The aim is to find the biaxial strain in the (100) plane at which SnO2 (rutile) has a mean nearest-neighbour distance of 2.0493 Å, within 0.0020 Å. The mean nearest-neighbour distance is calculated with HSE06 in the unnamed code. The available settings are limited to -3.6, -2.4, -1.2 and 0 %.

We start at 0 %, which gives 2.0587 Å. So far the value is too high. The next setting, −1.2 %, is chosen on the side indicated by the fact that stretching a crystal usually moves its atoms apart, and it gives 2.0482 Å. The target value 2.0493 Å is reached within the tolerance, which ends the search. An exact value of 2.0493 Å corresponds, by interpolation between the runs, to about −1.07 %.